The strain along [0001] under uniaxial stress at which MgGeN2 (P3m1) attains a given mean nearest-neighbour distance

Calculations with r2SCAN in VASP serve to find the strain along [0001] under uniaxial stress at which the mean nearest-neighbour distance of MgGeN2 (P3m1) equals 1.881 Å within 0.001 Å. Runs could be performed at -1.5, 0, +1.5 and +3 % and at no other settings.

The initial run at 0 % yields 1.873 Å. Since stretching a crystal usually moves its atoms apart and the present value is too low, +1.5 % is the natural next setting. It yields 1.877 Å. By a linear estimate from the last two runs, the target lies at about +3.0 %. The nearest setting, +3 %, yields 1.881 Å. This falls within the tolerance, which concludes the search.